The aim is to find the share of Au replaced by Pd for which NaAuPb (Fmmm) has a lattice parameter b of 10.004 Å, to within 0.070 Å. Calculations with PET-OMat-S, carried out in UPET, serve this purpose. Results can be obtained at 0, 25, 50, 75 and 100 %, and at no other settings.

The first run, at 50 %, gives 9.744 Å.

This value is too low, and a single run does not indicate in which direction to proceed. A second run is therefore made at 75 %, giving 9.566 Å.

The last two runs, joined by a straight line, indicate the target at roughly 13 %. The closest setting that can be used is 25 %, where the result is 9.969 Å.

With this result the target of 10.004 Å is met within the tolerance, and the search is complete.